### Adjusting biaxial strain in the (0001) plane to reach a set mean nearest-neighbour distance for K4ZnSeC (R3m)

At which biaxial strain in the (0001) plane does the mean nearest-neighbour distance of K4ZnSeC (R3m) reach 2.690 Å, within 0.002 Å? This is answered with PBE calculations in the unnamed plane-wave code. The accessible settings are limited to -3, -2, -1 and 0 %, and no intermediate values can be run.

At 0 %, the first run gives 2.700 Å.
Physically, stretching a crystal usually moves its atoms apart. The value so far being too high, the next run uses -2 % and produces 2.679 Å.
From a linear estimate through the last two runs, the target lies near -1.0 %. The run at -1 %, the closest available, gives 2.689 Å.
This is within the tolerance of the target, and the search ends.